At which biaxial strain in the (0001) plane does the volume per atom of GaInSe2 (R3m) come to 27.38 Å³, within 0.05 Å³? We answer this with PBE+D3(BJ) calculations in VASP. Calculations are available only at 0, +1, +2 and +3 %.

At 0 %, the first calculation yields 26.71 Å³.
It is known that stretching a crystal usually gives it more volume. As the result was too low, the search moved to +2 % and obtained 27.38 Å³.
This value falls within the tolerance, and no further runs are needed.